## Determination of the pressure at which Fe3Ni (Fm-3m) attains a target net spin moment per atom

The question addressed was at which pressure the net spin moment per atom of Fe3Ni (Fm-3m) attains 2.026 μB, within 0.005 μB. It was answered by LDA calculations performed with SIESTA. The geometries used were obtained from a preceding relaxation with PBEsol. Calculations can be performed only at the following settings: 0, 3, 6, 9 and 12 GPa.

The search was started at 0 GPa. The result was 2.094 μB. A value above the target was obtained in the first run, which used a setting at one end of the range. The search is therefore continued on the one remaining side, with 3 GPa. The result is 2.078 μB. A linear estimate from the two most recent runs gives about 12.8 GPa. Since 12 GPa is the nearest available setting, it was used. The result was 2.014 μB. A straight line through the last two runs reaches the target at about 10.3 GPa. The nearest available setting, 9 GPa, was used next and gave 2.039 μB. The target of 2.026 μB is bracketed by the results for 9 GPa and 12 GPa, two neighbouring settings, yet it is not met within the tolerance by either. Of the two, 12 GPa comes closest, with 2.014 μB. If a straight line is drawn between the results, the target is reached at about 10.6 GPa.